The task is to find, among 11 crystals that contain lutetium, a crystal whose band gap is 5.20 eV, within 0.20 eV. Each candidate is calculated in turn with PW91 as implemented in FLEUR MaX-R8.1. Relaxation of the crystal structures had been carried out earlier, with PBEsol. For all candidates, the mean atomic mass is known in advance, as given in the following table.

| candidate | structure | mean atomic mass (u) |
|---|---|---|
| Lu2NiSi3 | P-6m2 | 82 |
| Lu6AlGaC2 | P4/mmm | 117 |
| Lu2Hf2O7 | Fd-3m | 74 |
| Lu2Pb2O7 | Fd-3m | 80 |
| LuMgIn3Tl3 | P-4m2 | 145 |
| LuGaO3 | P6_3/mmc | 59 |
| LuB2 | P6/mmm | 66 |
| LaLuAl2O6 | Fm-3m | 46 |
| Lu2O3 | P-3m1 | 80 |
| LuAl3O6 | R3 | 35 |
| LaLuY2O6 | P3m1 | 59 |

In crystals that contain lutetium, as earlier results show, those with a higher mean atomic mass mostly have a smaller band gap. The search is directed accordingly.

A first calculation for LuMgIn3Tl3 yields 0.00 eV. Since the result is too low, the next candidate should have a lower mean atomic mass. We choose LuGaO3, with 59 u, and obtain 2.48 eV. This is too low, so a crystal with a lower mean atomic mass comes next: LuAl3O6, whose mean atomic mass is 35 u. It gives 5.19 eV. The search thus ends with this crystal, which meets the target within the tolerance.